Using r2SCAN+D3(BJ) in the unnamed code, we calculate the surface energy of 8 films that contain niobium one by one until we find a value within 0.070 J/m² of 2.021 J/m².

The table below lists the mean nearest-neighbour distance of each candidate, taken from earlier calculations.

| candidate | crystal structure | film | mean nearest-neighbour distance (Å) |
|---|---|---|---|
| HfTaNbC3(010) | Imm2 | 11.2 Å | 2.186 |
| Nb2As3P(010) | Cm | 6.7 Å | 2.505 |
| TaNbC2(110) | P4/mmm | 6.7 Å | 2.156 |
| NbN(11-20) | NiAs type | 4.5 Å | 2.030 |
| Nb2O5(010) | Pmmn | 12.9 Å | 1.858 |
| NbAlO4(010) | Pbcn | 5.6 Å | 1.793 |
| LiNbO3(10-11) | R-3 | 13.0 Å | 1.892 |
| NbRh(101) | P4/mmm | 9.1 Å | 2.682 |

Earlier results for films that contain niobium show that those with a larger mean nearest-neighbour distance mostly have a higher surface energy. We use this to guide the choice of the next candidate.

We start with NbRh(101). It gives 2.862 J/m².

That is above the target, so the next candidate should have a smaller mean nearest-neighbour distance: Nb2As3P(010), whose mean nearest-neighbour distance is 2.505 Å. It gives 2.017 J/m².

This crystal falls within the tolerance of the target, so the search ends with it.